For BN (P6_3/mmc), we look for the biaxial strain in the (0001) plane that gives a strain normal to the plane of -0.182 % within 0.040 %, using rev-vdW-DF2 calculations in VASP. The setup permits runs at -2.4, -1.2, +1.2 and +2.4 %. No intermediate or further settings enter the calculation.

At +2.4 %, the first calculation yields 0.383 %.

With the first setting at the edge of the range and its value too high, the search has only one direction to go. It proceeds to -1.2 %, which gives -0.196 %.

The value falls within the tolerance. We stop the search.